For BaPI (Cc), I searched for the biaxial strain in the (010) plane that brings the mean nearest-neighbour distance to 2.8950 Å ± 0.0004 Å. All runs used PET-OMat-S in UPET. In this setup, runs are possible only at 0, +0.8, +1.6 and +2.4 %.

At 0 %, the first result was 2.8875 Å. So far the result is too low. It is known that stretching a crystal usually moves its atoms apart. On that basis I continued with +1.6 %, which gave 2.8952 Å. The result lies within the tolerance of the target, so no further runs are needed.